To find which of 15 point defects in crystals that contain antimony reaches a substitution energy of 0.8 eV, to within 0.1 eV, the candidates go through PBE calculations in Quantum ESPRESSO 7.5 one at a time.

The table shows the change in volume per atom for every candidate, taken from earlier calculations.

```json
[
  {"candidate": "AlGa2SbP2", "crystal structure": "P3m1", "defect": "Sn-doped, cell of 24 atoms", "change in volume (%)": 2.619},
  {"candidate": "Cu3SbSe4", "crystal structure": "I-42m", "defect": "Si-doped, cell of 32 atoms", "change in volume (%)": -2.528},
  {"candidate": "Al3GaSb2P2", "crystal structure": "P-4m2", "defect": "Sn-doped, cell of 32 atoms", "change in volume (%)": 2.338},
  {"candidate": "In3Sb2P", "crystal structure": "P3m1", "defect": "Sn-doped, cell of 24 atoms", "change in volume (%)": 1.091},
  {"candidate": "SrCaCu2Sb2", "crystal structure": "P-3m1", "defect": "Pb-doped, cell of 24 atoms", "change in volume (%)": 4.982},
  {"candidate": "Y2Pt2BiSb", "crystal structure": "R3m", "defect": "Pb-doped, cell of 24 atoms", "change in volume (%)": 0.789},
  {"candidate": "MnPtSb", "crystal structure": "half-Heusler", "defect": "Pb-doped, cell of 24 atoms", "change in volume (%)": 0.570},
  {"candidate": "RuSbAs", "crystal structure": "Pmn2_1", "defect": "Pb-doped, −1% biaxial strain in the (010) plane, cell of 24 atoms", "change in volume (%)": 1.174},
  {"candidate": "CaMn2Sb2", "crystal structure": "P-3m1", "defect": "Bi-doped, cell of 30 atoms", "change in volume (%)": 0.490},
  {"candidate": "MgAgSb", "crystal structure": "P4/nmm", "defect": "Bi-doped, cell of 24 atoms", "change in volume (%)": 0.774},
  {"candidate": "Hf5Sb4", "crystal structure": "P6_3/mcm", "defect": "W-doped, cell of 36 atoms", "change in volume (%)": -0.639},
  {"candidate": "Cu4SbAs", "crystal structure": "P4mm", "defect": "Ge-doped, cell of 24 atoms", "change in volume (%)": -0.282},
  {"candidate": "TiFeSb", "crystal structure": "half-Heusler", "defect": "Nb-doped, cell of 24 atoms", "change in volume (%)": -0.242},
  {"candidate": "Ti3Sb", "crystal structure": "Pm-3n", "defect": "Pb-doped, cell of 32 atoms", "change in volume (%)": 0.617},
  {"candidate": "ScNiSb", "crystal structure": "half-Heusler", "defect": "Si-doped, cell of 24 atoms", "change in volume (%)": -1.703}
]
```

Earlier results for point defects in crystals that contain antimony show that those with a larger change in volume per atom mostly have a higher substitution energy. This guides the choice of the next candidate.

The first candidate is Ge-doped Cu4SbAs, with a substitution energy of 0.1 eV.

The result is too low. Aiming higher, we pick a candidate with a larger change in volume per atom, namely Pb-doped RuSbAs with 1.174 %, and obtain 1.8 eV.

If the last two results are joined by a straight line, the target falls at a change in volume per atom of roughly 0.318 %. Of the remaining crystals, Bi-doped CaMn2Sb2 (0.490 %) is nearest, and it yields 0.6 eV.

A linear estimate from the last two results points to a change in volume per atom near 0.604 %. The closest remaining candidate is Pb-doped Ti3Sb, with 0.617 %, and its result is 1.2 eV.

That is too high, so the next candidate should have a smaller change in volume per atom: Pb-doped MnPtSb, at 0.570 %. It gives 0.8 eV.

That matches the target of 0.8 eV within the tolerance, so the search ends with this crystal.